Tuning the maximum atomic spin moment of NbCrSiC (R3m) by pressure

The question addressed is which pressure brings the maximum atomic spin moment of NbCrSiC (R3m) to 0.277 μB, within 0.010 μB. Answers are obtained from PBEsol calculations carried out in GPAW. Calculations are available only at the following settings: 0, 1.5, 3 and 4.5 GPa.

A first calculation is made at 0 GPa and returns 0.331 μB. The initial calculation was made at an extreme setting and produced a value above the target. This leaves only settings on one side, and the search proceeds to 3 GPa, for which the result is 0.208 μB. Drawing a straight line through the two most recent points, one expects the target at roughly 1.3 GPa. The run at 1.5 GPa, the nearest available setting, gives 0.275 μB. This agrees with the target of 0.277 μB within the tolerance, and the search ends after three runs.